13 crystals of space group I4/mmm are candidates. Target elastic constant C11: 281.34 GPa, within 20.00 GPa. Each is calculated in turn with PET-OMat-S in UPET 0.3.1. The table gives the mean nearest-neighbour distance of each candidate, taken from earlier calculations.

\begin{tabular}{lr}
\hline
candidate & mean nearest-neighbour distance (Å) \\
\hline
Ni2Cu2Ru & 2.4958 \\
SnPb4Se5 & 3.0702 \\
GdGa8Ru4 & 2.6546 \\
Al2GaN3 & 2.0376 \\
Nb3CN2 & 2.1738 \\
V3Ni2 & 2.5281 \\
Li3BrCl2 & 2.5356 \\
Rb5Cd2As3 & 3.3268 \\
AlCu3Pt4 & 2.6357 \\
MnPd4 & 2.7128 \\
Zn5Te4S & 2.6473 \\
TaBe12 & 2.1624 \\
InCuPd2 & 2.7622 \\
\hline
\end{tabular}

The choice is guided by earlier results for crystals of space group I4/mmm: where the mean nearest-neighbour distance is larger, the elastic constant C11 is mostly lower. Rb5Cd2As3 first: 27.57 GPa. That is too low, so the next candidate has a smaller mean nearest-neighbour distance: InCuPd2, with 2.7622 Å. It gives 180.61 GPa. By a straight line through the last two points, the target lies near 2.3906 Å in mean nearest-neighbour distance. Ni2Cu2Ru (2.4958 Å) is nearest and gives 279.98 GPa. Done: Ni2Cu2Ru gives 279.98 GPa, in three runs.